# Finding the biaxial strain in the (0001) plane that gives GaN (wurtzite) the desired minimum direct gap

The aim here is to find the biaxial strain in the (0001) plane at which the minimum direct gap of GaN (wurtzite) reaches 1.876 eV within 0.006 eV, using PBEsol calculations in VASP 6.6.1. Runs are available at -0.5, 0, +0.5 and +1 % and at no other settings, which means the setting in question can only be one of these.

The search begins at 0 %, where the result is 1.901 eV. This is too high, and since one run alone does not show which way to go, a second run is made at +0.5 %, giving 1.875 eV. Since the value is within the tolerance, the search ends at this run, having used two runs in total. By interpolation between the runs, exactly 1.876 eV would fall at about +0.481 %.